We have 9 crystals of three elements and want one with a mean nearest-neighbour distance of 2.79 Å, within 0.02 Å. The mean nearest-neighbour distance is calculated for one candidate at a time, with SevenNet-0 using SevenNet.

We start from the mean atomic mass, which is known for all candidates. It is listed here:

```
candidate	mean atomic mass (u)
Fe2Co3Au3 (P-4m2)	109.9
LiGa2Pt (Heusler)	85.4
Co3RuSi4 (R3)	48.8
ScInN2 (R-3m)	46.9
Zr3Ga2Cu4 (P-62m)	74.1
Cr5Ni4Pt (P4/mmm)	69.0
Cs2Pd3Se4 (Fmmm)	100.1
NiCuRu (P3m1)	74.4
NaMo3Se3 (P6_3/m)	78.3
```

For crystals of three elements, a higher mean atomic mass has mostly gone together with a larger mean nearest-neighbour distance in earlier results. We use this to decide which candidate to try.

For the first candidate, NaMo3Se3, the mean nearest-neighbour distance is 2.72 Å.

Below the target: a higher mean atomic mass is needed, and LiGa2Pt, at 85.4 u, gives 2.68 Å.

With LiGa2Pt, the value moved away from the target rather than towards it. The mean atomic mass alone does not decide the outcome, so the search goes on. As the value falls short of the target, a crystal with a higher mean atomic mass is chosen next. This is Cs2Pd3Se4, at 100.1 u, and the result is 2.78 Å.

With this result the search ends: this crystal is the one that was looked for.